# PdPtSe2S2 (single layer): band gap controlled by share of S replaced by Te

We look for the share of S replaced by Te that brings the band gap of PdPtSe2S2 (single layer) to 1.53 eV, within 0.02 eV, using MS2 calculations in GPAW. Before these calculations, each structure was relaxed with r2SCAN. The accessible settings are limited to 0, 25, 50, 75 and 100 %.

The search starts at 75 %, which gives 1.57 eV. The value is above the target, but one run cannot show the direction. At 25 % the result is 1.66 eV. Drawing a straight line through the last two results puts the target near 97 %. The run at 100 %, the nearest setting, gives 1.48 eV. The target 1.53 eV lies between the results of the neighbouring settings 75 % and 100 %, yet both miss the tolerance. Closest: 75 %, giving 1.57 eV. Linear interpolation puts the target at about 86 %.